At what share of Pb replaced by Ba does the entropy at 298 K of PbF2 (fluorite) come to 32.5 J/(K·mol of atoms), within 0.3 J/(K·mol of atoms)? This is settled by calculations with Quantum ESPRESSO 7.5 using PBEsol. In practice this question can only be addressed at 0, 25, 75 and 100 %, since these are the only settings at which runs are possible.

The search begins at 100 %, where the result is 31.8 J/(K·mol of atoms). A value that is too low at the very end of the range leaves only the settings on one side to be tried, and the search accordingly moved to 75 %, where the result was 33.4 J/(K·mol of atoms). The search ended without a suitable setting. The target of 32.5 J/(K·mol of atoms) lies between the results for 75 % and 100 %, which are neighbours among the available settings, but neither falls within the tolerance. The closer of the two is 100 %, with 31.8 J/(K·mol of atoms), and a straight line between the two results reaches the target at about 89 %.